Crystals that contain yttrium screened for a given linear thermal expansion coefficient at 300 K

Which of 10 crystals that contain yttrium has a linear thermal expansion coefficient at 300 K of 6.1 ×10⁻⁶/K, within 0.5 ×10⁻⁶/K? Candidates were calculated one at a time with PET-OMAD-S in UPET.

For each candidate the bulk modulus was known from earlier calculations, as listed in the following table.

```json
[
  {"candidate": "YGaN2", "structure": "P-4m2", "bulk modulus (GPa)": 136},
  {"candidate": "YAu2Sn", "structure": "Heusler", "bulk modulus (GPa)": 96},
  {"candidate": "Y4As3P", "structure": "Pm-3m", "bulk modulus (GPa)": 85},
  {"candidate": "LaYSn6", "structure": "Fm-3m", "bulk modulus (GPa)": 58},
  {"candidate": "Y2AgAu", "structure": "Heusler", "bulk modulus (GPa)": 80},
  {"candidate": "YNiSb", "structure": "half-Heusler", "bulk modulus (GPa)": 97},
  {"candidate": "Y2CdHg", "structure": "P4/mmm", "bulk modulus (GPa)": 63},
  {"candidate": "YTlSe2", "structure": "R-3m", "bulk modulus (GPa)": 42},
  {"candidate": "Y4CuIr3", "structure": "Im-3m", "bulk modulus (GPa)": 118},
  {"candidate": "Y3Ag2Ir", "structure": "P-3m1", "bulk modulus (GPa)": 92}
]
```

The choice was guided by earlier results for crystals that contain yttrium, in which a higher bulk modulus mostly went with a smaller linear thermal expansion coefficient at 300 K. First, Y2CdHg was calculated: 15.7 ×10⁻⁶/K. Being too high, the result pointed to a higher bulk modulus. Y4CuIr3 (118 GPa) was calculated next and gave 10.3 ×10⁻⁶/K. Too high, so the search moved to a higher bulk modulus, choosing YGaN2 at 136 GPa. It gave 2.8 ×10⁻⁶/K. Across three runs, the best result was 2.8 ×10⁻⁶/K, obtained for YGaN2. The results and the rule guiding the search indicated that the wanted crystal should have a bulk modulus between 118 GPa and 136 GPa. Since no untried candidate lay in that range, the search was ended there.